### Screening crystals that contain gallium by effective hole mass

The goal here is to find, among 9 crystals that contain gallium, a crystal with an effective hole mass of 0.13 mₑ, within 0.02 mₑ. Each candidate is calculated separately with PBEsol in VASP. For each candidate we already have the band gap from previous calculations:

\begin{tabular}{lrr}
\hline
candidate & structure & band gap (eV) \\
\hline
Al2GaIn2As5 & Cm & 0.54 \\
GaInB2N4 & Cm & 1.91 \\
Sc2AlGaN4 & I-4 & 2.70 \\
Al3Ga2As2P3 & R3m & 1.16 \\
GaIn6P7 & R3 & 0.70 \\
Y2GaN3 & R3 & 1.58 \\
Al3Ga3As5P & Cm & 1.21 \\
GaB2Sb2As & Imm2 & 0.30 \\
Al5Ga2N7 & R3m & 2.86 \\
\hline
\end{tabular}

For crystals that contain gallium, a larger band gap has mostly gone together with a larger effective hole mass in earlier results, and this helps us decide which candidate to try.

The first candidate is Sc2AlGaN4, with an effective hole mass of 2.64 mₑ. That is too high. Moving to a smaller band gap, we take Al2GaIn2As5, whose band gap is 0.54 eV. Its result is 0.10 mₑ. From a linear estimate, a band gap of about 0.57 eV should hit the target. Of the remaining crystals, GaIn6P7 is closest at 0.70 eV, and its result is 0.13 mₑ. This crystal is the one we were looking for, so the search ends after three runs.